The minimum direct gap of MgF2 (rutile) as a function of thickness of a film with (001) faces

The goal is a minimum direct gap of 6.103 eV for MgF2 (rutile), within 0.008 eV. We vary the thickness of a film with (001) faces and calculate with PBEsol in VASP. Calculations are available only at 4.6, 7.6, 10.7 and 13.7 Å.

The search begins at 7.6 Å, with a result of 6.019 eV. This falls short of the target. A single run gives no direction. At 13.7 Å, the result is 6.101 eV. This is within the tolerance of the target, so the search stops.